At what biaxial strain in the (001) plane does AlHO2 (Pmn2_1) have a band gap of 7.310 eV, within 0.050 eV? Calculations with HSE06 in VASP answer this. All structures were first relaxed with PBEsol. Calculations are available only at the following settings: -1.5, 0, +1.5 and +3 %.

At 0 %, the starting point, the result is 8.023 eV. Since one run cannot show the direction, a second is made at +1.5 % after this high value. It returns 7.649 eV.

The last two runs, joined by a straight line, point to roughly +2.9 %. +3 % is the closest setting available and yields 7.280 eV. With that, the result lies within the tolerance, and the search stops after three runs.